Step by step: matching a target elastic constant C13 among crystals of space group I4_1md

We have 10 crystals of space group I4_1md, and we want to find one with an elastic constant C13 of 158.6 GPa, within 3.0 GPa. The elastic constant C13 is calculated with r2SCAN in the unnamed plane-wave code, one candidate at a time. Earlier calculations give us the mean nearest-neighbour distance of every candidate. These values are collected in the following table.

```
candidate,mean nearest-neighbour distance (Å)
LaIrGe,2.668
TiWN,2.092
NbAs,2.624
WMoC,2.075
LaAlGe,2.740
HfGeO4,1.909
TaN,2.215
TiMoC,2.039
TiMoN,2.062
NbN,2.219
```

Earlier results for crystals of space group I4_1md show that those with a larger mean nearest-neighbour distance mostly have a lower elastic constant C13. We can use this to guide our choice among the candidates.

1. To begin, we calculate NbN and obtain an elastic constant C13 of 146.4 GPa.
2. Since the value is too low, a crystal with a smaller mean nearest-neighbour distance is chosen next. This is TiWN, with 2.092 Å, and it gives 186.4 GPa.
3. A linear estimate from the last two results suggests a mean nearest-neighbour distance of about 2.180 Å. Among the crystals still left, TaN is nearest, at 2.215 Å. Its result is 156.8 GPa.

That is within the tolerance, which means we have found the crystal we wanted.